### TaGe2Sb (R3m): finding the biaxial strain in the (0001) plane that gives the wanted volume per atom

At what biaxial strain in the (0001) plane does the volume per atom of TaGe2Sb (R3m) reach 21.060 Å³, within 0.050 Å³? We answer this with r2SCAN calculations in GPAW. Pick from 0, +1, +2 and +3 %. Those are the only settings we can run.

First run: at 0 %, we get 20.747 Å³.

With the value too low, we look to what we know: stretching a crystal usually gives it more volume. This points to +2 %, which gives 21.348 Å³.

The linear estimate from the last two runs is about +1.0 %. The nearest setting is +1 %. There we get 21.040 Å³.

That falls within the tolerance. We are done after three runs.